Using VASP and PBEsol, we look for the biaxial strain in the (001) plane at which the calculated in-plane stress of Li4ZrTiSi2O10 (P4mm) equals −3.32 GPa, allowing a deviation of 0.50 GPa. Keep in mind that runs are available only at -2.4, -1.2, +1.2 and +2.4 %, so the answer has to be one of these values.

We begin with a run at −1.2 %, which gives −2.32 GPa. Our current result is too high, and we know that more stretching needs more tensile stress. This tells us which side of the range to search, and the next run, with −2.4 %, gives −4.77 GPa. No available setting meets the target of −3.32 GPa. It lies between the results for the neighbouring settings −2.4 % and −1.2 %, yet both miss it by more than the tolerance allows. Of these, −1.2 % comes closest with −2.32 GPa, while linear interpolation between them places the target at roughly −1.7 %.